Calculations with SevenNet-l3i5 in SevenNet 0.13.0 determine the Debye temperature of 11 crystals that contain zinc, one at a time, until one comes to 225 K, within 4 K. The table lists the mean nearest-neighbour distance of each candidate from earlier calculations.

\begin{tabular}{lr}
\hline
candidate & mean nearest-neighbour distance (Å) \\
\hline
Na6ZnAl2 (C2/m) & 2.95 \\
Zn3CdSe3S (R3m) & 2.45 \\
Zn3Cu2O5 (R3m) & 1.98 \\
ZnCd2Te3 (I-4m2) & 2.78 \\
Zn3CdSe2S2 (P3m1) & 2.44 \\
MgZnHg2Se4 (I-42m) & 2.60 \\
MnZnSO (P3m1) & 2.12 \\
V2ZnP4O14 (P-1) & 1.60 \\
Zn3CdTe4 (P-43m) & 2.71 \\
BaZn4Si3 (P4/mmm) & 2.66 \\
Mn3Zn4Pt (Cmmm) & 2.65 \\
\hline
\end{tabular}

Among crystals that contain zinc, a larger mean nearest-neighbour distance has mostly gone with a lower Debye temperature in earlier results. The search uses this to pick the next candidate.

A first calculation for MnZnSO yields 276 K.

Since the value is above the target, Zn3CdSe2S2 is chosen for its larger mean nearest-neighbour distance of 2.44 Å. Its result is 241 K.

Linear estimation places the target at a mean nearest-neighbour distance near 2.59 Å. Among the candidates left, MgZnHg2Se4 lies nearest, at 2.60 Å, and its result is 175 K.

A linear estimate from the last two results gives a mean nearest-neighbour distance of about 2.48 Å. Of the remaining candidates, Zn3CdSe3S (2.45 Å) is closest. It yields 227 K.

This crystal meets the target of 225 K, so the search stops here.